**Target density of La3Al2FeO9 (P4/mmm) and the corresponding strain along [001] under uniaxial stress**

We require the strain along [001] under uniaxial stress that brings the density of La3Al2FeO9 (P4/mmm) to 6.643 g/cm³ (tolerance 0.007 g/cm³). Runs were made with UPET at the PET-OMat-S level. For this study, calculations are possible at -2, -1, 0, +1 and +2 % and at no other setting.

The initial run was made at +2 % and gave 6.545 g/cm³. Because stretching a crystal usually lowers its density, a value that is too low points towards +1 %. That setting is run next and yields 6.580 g/cm³. A straight line through the last two runs reaches the target at about -0.8 %. The nearest available setting is -1 %, which gives 6.647 g/cm³. That is close enough to the target, and the search stops at this point.